This search looks among 12 crystals that contain silver for a bulk modulus of 214.01 GPa within 3.00 GPa. Candidates are taken one by one, and each is calculated with PET-OMAD-S in UPET.

The following table collects the formation energy of the candidates, as obtained in earlier calculations.

```
candidate,structure,formation energy (eV/atom)
Ga2CuAgSe4,Aem2,-0.3912
Li3Ag3Sn2,Pmm2,-0.2839
CdAgIrSn,P2_1,-0.0226
AgSbTe2,R-3m,-0.0815
ZnAg2GeTe4,I-4,-0.1110
KNa3Ag8S6,Cm,-0.4382
InAgPBr,P2/m,-0.1815
Ag4Au,R-3m,-0.0169
Ta2AgRu,I4/mmm,0.0745
Cu3Ag3SnSb,Pmm2,0.0713
InTlAg2I4,I422,-0.4610
LiTa2AgTe6,C2/m,-0.3545
```

Earlier results for crystals that contain silver show that those with a higher formation energy mostly have a higher bulk modulus, and we use this to guide the choice. The search begins with Ga2CuAgSe4, for which the bulk modulus is 60.02 GPa. This is too low, so we move to a crystal with a higher formation energy: Ta2AgRu, with 0.0745 eV/atom. It gives 216.06 GPa. This crystal therefore meets the target of 214.01 GPa, and the search is complete.